Setting the minimum direct gap of SrTe (rock salt) by varying the strain along [001] under uniaxial stress

We ask at which strain along [001] under uniaxial stress the minimum direct gap of SrTe (rock salt) reaches 3.169 eV, within 0.005 eV. We answer this with HSE06@PBE calculations in GPAW. Structural relaxation preceded these calculations and used PBEsol. Calculations are available only at -3, -2, -1 and 0 %.

The initial setting is -3 %. It yields 3.134 eV. At the edge of the available range, the first setting gives a value below the target. The search is thus restricted to one side. Setting -1 % is tried next and yields 3.202 eV. A linear estimate places the target near -2.0 %. The closest available setting is -2 %. The run gives 3.168 eV. It matches 3.169 eV within the tolerance. The search ends after three runs.

The table below gives every run in chronological order.

```
strain (%)  minimum direct gap (eV)
-3                            3.134
-1                            3.202
-2                            3.168
```